The question here is which of 10 crystals that contain sodium has an effective hole mass of 0.42 mₑ, within 0.07 mₑ. The effective hole mass is calculated one candidate at a time with PBEsol in GPAW.

The table below gives the minimum direct gap of the candidates, as obtained in earlier calculations.

| candidate | structure | minimum direct gap (eV) |
|---|---|---|
| NaLiGa2Se4 | C222_1 | 1.919 |
| Na2CdSnS4 | I-42m | 2.035 |
| NaLiY2Te4 | Cm | 0.913 |
| Na2CuBr3 | P-3m1 | 1.375 |
| KNaSe | P4/nmm | 2.164 |
| CsNaPb2Cl6 | P4/mmm | 1.779 |
| NaMgSb | P4/nmm | 1.143 |
| Na4GeO3 | Cc | 2.125 |
| NaBr | rock salt | 4.076 |
| K3NaSe2O6 | P-3 | 4.607 |

For crystals that contain sodium, previous results indicate that the effective hole mass is mostly larger where the minimum direct gap is larger. This trend is used to choose candidates.

1. The search begins with Na2CuBr3. Its calculated effective hole mass is 1.87 mₑ.
2. This is too high, so a crystal with a smaller minimum direct gap is next: NaLiY2Te4, whose minimum direct gap is 0.913 eV. It gives 0.28 mₑ.
3. From a linear estimate through the last two results, the target lies near a minimum direct gap of 0.954 eV. The closest remaining candidate is NaMgSb, at 1.143 eV, which gives 0.39 mₑ.

This crystal therefore meets the requirement, which completes the search.